Which of 9 crystals that contain gallium has a Debye temperature of 667.61 K, within 10.00 K? We answer this by calculating candidates one by one with HSE06 in VASP. Earlier calculations provide the volume per atom of each candidate, and we list these values here.

| candidate | volume per atom (Å³) |
|---|---|
| Mg2Al3GaO8 (R-3m) | 9.660 |
| GaWBiO6 (P312) | 12.716 |
| Mg2AlGa3O8 (R-3m) | 10.144 |
| GaP (wurtzite) | 20.324 |
| GaInCdSiAs4 (I-4) | 24.678 |
| GaN (wurtzite) | 11.375 |
| GaBiSO6 (P312) | 11.185 |
| GaInP2 (P3m1) | 22.920 |
| Ga2CuAgSe4 (I-4) | 23.557 |

The choice is guided by a trend seen in earlier results for crystals that contain gallium: a larger volume per atom mostly comes with a lower Debye temperature. A first calculation for Mg2Al3GaO8 yields a Debye temperature of 784.12 K. Since the result is too high, we move to GaN, whose volume per atom of 11.375 Å³ is larger. Its result is 643.11 K. A straight line through the last two results puts the target at a volume per atom of about 11.077 Å³. Of the remaining candidates, GaBiSO6 comes nearest with 11.185 Å³, and it gives 505.20 K. With GaBiSO6 the result moved away from the target, so the volume per atom does not account for everything. Being below the target, this points to a smaller volume per atom, so we try Mg2AlGa3O8 at 10.144 Å³. It yields 666.06 K. This is the crystal we wanted, and the search ended after four runs.